## Screening crystals that contain tellurium for a target maximum zone-centre phonon frequency without LO shift

The aim is to find, among 15 crystals that contain tellurium, one with a maximum zone-centre phonon frequency without LO shift of 117.81 cm⁻¹ within 9.00 cm⁻¹. Candidates are calculated one by one using vdW-DF-cx in SIESTA. For reference, the table below lists the volume per atom of every candidate, taken from earlier calculations.

| candidate | structure | volume per atom (Å³) |
|---|---|---|
| MoTe2 | P6_3/mmc | 25.50 |
| LiGaTe2 | I4/mcm | 26.10 |
| InSnTe2 | P4/mmm | 31.42 |
| Al3CuP2Te2 | P-4m2 | 24.18 |
| LiSbTe2 | P-3m1 | 28.14 |
| K2Te | antifluorite | 45.30 |
| KNaAl2Te4 | I422 | 30.40 |
| HgPbTe2 | R-3m | 30.78 |
| TaMoTe4 | Pm | 25.47 |
| MgHgTeSe | R3m | 31.58 |
| HfSiTe | P4/nmm | 21.73 |
| HfTe2 | CdI2 type | 29.82 |
| InTe | P6_3/mmc | 35.60 |
| PtTe2 | CdI2 type | 25.19 |
| Sb2Te3 | R-3m | 32.74 |

Earlier results for crystals that contain tellurium show that those with a larger volume per atom mostly have a lower maximum zone-centre phonon frequency without LO shift, and this guides the choice of the next candidate. The first candidate is PtTe2, with a calculated maximum zone-centre phonon frequency without LO shift of 167.38 cm⁻¹. Too high. The next choice is LiSbTe2, whose volume per atom of 28.14 Å³ is larger, and it yields 280.00 cm⁻¹. This goes against expectation: LiSbTe2 brings the value further from the target, so factors other than the volume per atom play a part. The search proceeds. As the value exceeds the target, a crystal with a larger volume per atom is chosen next. This is InTe, at 35.60 Å³, and the result is 209.19 cm⁻¹. A linear estimate from the last two results suggests a volume per atom of roughly 45.23 Å³. The nearest remaining candidate is K2Te, at 45.30 Å³, which yields 115.32 cm⁻¹. With this result inside the tolerance, the crystal sought has been found.